Question: which shear strain between [001] and [100] brings the mean nearest-neighbour distance of TiTaC2 (Pmmn) to 2.1250 Å, within 0.0040 Å? Method: PBEsol in the unnamed plane-wave code. Only 0, +1.5, +3 and +4.5 % can be used as settings.

At 0 %, the first result is 2.1696 Å. The search began at the end of the range. That first value was too high. So the remaining settings all lie on one side. Next comes +3 %, which gives 2.1334 Å.

The direction was right, the distance too short. A run at +4.5 % gives 2.1153 Å. The results for +3 % and +4.5 % lie on either side of 2.1250 Å. These two settings are neighbours, so nothing lies between them. Neither is close enough. +3 % comes closest, with 2.1334 Å. Interpolating in a straight line gives about +3.7 %.